The question here is at which strain along [100] under uniaxial stress the transverse strain of GaAlAs2 (P-4m2) reaches −0.289 %, within 0.030 %. We answer it with GFN1-xTB calculations in tblite. The available settings are limited to -1, -0.5, +0.5 and +1 %.

Starting at −1 %, the result is 0.291 %.

Our current value is too high, and a crystal that is stretched in one direction usually shrinks across it. The search therefore moves to −0.5 %, which gives 0.147 %.

Drawing a straight line through the last two results, we expect the target near +1.01 %. We take the closest available setting, +1 %, and get −0.289 %.

This lies within the tolerance around the target of −0.289 %, and the search stops after three runs.